We looked for a minimum direct gap of 2.9 eV, within 0.1 eV, among 10 crystals of space group Cm. One candidate at a time was calculated with HSE06+D3(BJ) in VASP. Structural relaxation was carried out earlier with a separate method, PBEsol.

The candidates and their known mean atomic mass are listed below.

| candidate | mean atomic mass (u) |
|---|---|
| BiSbTe2S | 123.6 |
| AlB3As2P2 | 33.9 |
| MgZn3SeS3 | 49.4 |
| Al2GaIn3Sb6 | 99.9 |
| MgCd2HgTe4 | 120.0 |
| Al2GaIn3As3P3 | 65.5 |
| Cu5Ag3O4 | 58.8 |
| Mg4TeSe3 | 57.7 |
| Al2In3SbAs4 | 82.0 |
| Cs3Rb5O4 | 74.2 |

In earlier results for crystals of space group Cm, crystals whose mean atomic mass is higher mostly have a smaller minimum direct gap. We rely on this trend when selecting candidates.

The first calculation, for MgZn3SeS3, gave 3.2 eV. To lower the result, the next candidate needed a higher mean atomic mass. Cu5Ag3O4, with 58.8 u, gave 1.4 eV. From the last two results, a linear estimate puts the target at a mean atomic mass of roughly 51.0 u. Among those left, Mg4TeSe3 is nearest with 57.7 u. It yielded 3.0 eV. It is therefore the crystal that was looked for. The search required three runs.